# Searching crystals that contain phosphorus for a wanted effective electron mass

Goal: an effective electron mass of 0.300 mₑ, within 0.010 mₑ, among 9 crystals that contain phosphorus. Method: MS2 in GPAW, applied to one candidate after another. Structure relaxation was done separately, with PBEsol. The band gap of every candidate is known from earlier calculations. Here they are.

```json
[
  {"candidate": "Al3As2P", "structure": "P3m1", "band gap (eV)": 1.730},
  {"candidate": "Ga5InSb2AsP3", "structure": "Pm", "band gap (eV)": 0.617},
  {"candidate": "GaB2P3", "structure": "I-4m2", "band gap (eV)": 0.925},
  {"candidate": "Al3SbAsP", "structure": "P3m1", "band gap (eV)": 0.822},
  {"candidate": "Ga5InSb3P3", "structure": "Pm", "band gap (eV)": 0.495},
  {"candidate": "Ga5InSbAs2P3", "structure": "Pm", "band gap (eV)": 0.656},
  {"candidate": "AlInAsP", "structure": "Pmm2", "band gap (eV)": 1.375},
  {"candidate": "Ga3AsP2", "structure": "Cm", "band gap (eV)": 1.452},
  {"candidate": "GaAlP2", "structure": "P3m1", "band gap (eV)": 1.921}
]
```

For crystals that contain phosphorus, band gap and effective electron mass tend to rise together. A larger band gap mostly means a larger effective electron mass. This trend steers the search.

We start with Ga3AsP2. The result is 0.180 mₑ. We are below the target. We pick a crystal with a larger band gap. That is GaAlP2, with 1.921 eV, and it gives 0.290 mₑ. The target was 0.300 mₑ. This crystal meets it, so the search stops here.